I ask which of 12 crystals of three elements has a minimum direct gap of 0.25 eV, within 0.06 eV, and calculate the minimum direct gap for one candidate at a time with r2SCAN in VASP. The structures used here had been relaxed beforehand with PBE+D3(BJ), not with the method of the calculations themselves.

Known beforehand is the mean atomic mass of each candidate. It is listed here.

```
candidate        mean atomic mass (u)
Cd3Sn5O8 (Imm2)                 66.17
Sn3Se5S (R3)                    87.01
As2CO5 (Imm2)                   30.23
ScGaO3 (P3m1)                   32.54
MoSeS (P6_3mc)                  68.99
ZrSeS (R3m)                     67.42
TiPtS4 (P2/m)                   61.86
Sn3Se4S2 (R3)                   81.79
Hf3Se2S4 (Cm)                   91.29
Al3B5N8 (Imm2)                  15.44
Sb2Te2Se (Cm)                  115.54
WMoS4 (P-6m2)                   68.01
```

For crystals of three elements, earlier results show that a smaller minimum direct gap mostly comes with a higher mean atomic mass. This guides my choice among the candidates.

1. A first calculation, for Cd3Sn5O8, gives a minimum direct gap of 0.43 eV.
2. The value exceeds the target. Next comes MoSeS, with a higher mean atomic mass of 68.99 u, and it gives 1.70 eV.
3. This goes against the rule: MoSeS lies further from the target than before. So mean atomic mass alone does not settle the matter, and I continue. Since the result lies above the target, I choose a candidate with a higher mean atomic mass. It is Sb2Te2Se (115.54 u), and the result is 0.23 eV.

This crystal meets the target of 0.25 eV, so the search ends here.